## The band gap of GaInO3 (R32) as the biaxial strain in the (0001) plane is varied

In this exercise we ask at which biaxial strain in the (0001) plane the band gap of GaInO3 (R32) reaches 1.595 eV, within 0.030 eV. We answer the question with PBE calculations in Quantum ESPRESSO. The set of possible settings is fixed: runs can be made at -2.4, -1.2, 0, +1.2 and +2.4 %, but not at any other value.

Our first run is at -1.2 %, and it comes out at 1.525 eV. That is below the target, but one point is not enough to know in which direction to move. A second run at 0 % gives 1.409 eV. A linear estimate from the last two runs puts the target at roughly -1.9 %. The nearest setting available is -2.4 %, which gives 1.604 eV. This lies within the tolerance of the target, so the search ends here.